**Biaxial strain in the (010) plane needed to reach a target volume per atom in TaAs2 (C2/m)**

The task is to find the biaxial strain in the (010) plane at which TaAs2 (C2/m) has a volume per atom of 17.30 Å³, to within 0.03 Å³. The calculations use PET-OMAD-S+D3(BJ) in UPET. For this question, results exist at -0.8, 0, +0.8 and +1.6 % only.

We begin at 0 %, where the calculation gives 17.07 Å³. Because stretching a crystal usually gives it more volume, a result that is too low tells us which side to search on. The next run uses +0.8 % and gives 17.21 Å³. The last two results, joined by a straight line, reach the target at about +1.31 %. Taking the nearest available setting, +1.6 %, gives 17.36 Å³. No available setting meets the target. Of the neighbouring settings +0.8 % and +1.6 %, whose results bracket 17.30 Å³, neither is close enough, and +1.6 % comes nearest with 17.36 Å³. Linear interpolation between them puts the target at about +1.28 %.